Among 14 crystals that contain tellurium, we seek a density of 7.614 g/cm³, allowing a deviation of 0.100 g/cm³. Calculations with PET-MAD-S 1.6+D3(BJ) in UPET proceed one candidate at a time.

Each candidate comes with a known mean atomic mass, listed here.

| candidate | structure | mean atomic mass (u) |
|---|---|---|
| Mg2Cd2Te2SeS | Pmm2 | 79.96 |
| Bi2Sb4Te9 | P-3m1 | 136.89 |
| Ga6Cu2As3PTe4 | Fmm2 | 81.97 |
| Ga3CuP2Te2 | P-4m2 | 73.73 |
| Sb2Te2Se | C2/m | 115.54 |
| Mo4Te3S5 | Pm | 77.24 |
| Bi2Te2Se | R-3m | 150.43 |
| SrTe | rock salt | 107.61 |
| HgTe | wurtzite | 164.09 |
| W4TeS7 | Cm | 90.62 |
| Ga2TeSe | P-6m2 | 86.50 |
| InSb3Te4Se2 | Pm | 114.84 |
| Ga4TeSe2S | P3m1 | 74.56 |
| ZnCd2Te3 | Cm | 112.17 |

For crystals that contain tellurium, previous results indicate that mean atomic mass and density mostly rise together, so that a higher mean atomic mass points to a higher density. This serves as a guide in the search. We take Ga2TeSe first and obtain a density of 5.261 g/cm³. This result is too low, so we turn to a crystal with a higher mean atomic mass: Bi2Te2Se, whose mean atomic mass is 150.43 u. It gives 7.663 g/cm³. This crystal matches the target 7.614 g/cm³ and ends the search after two runs.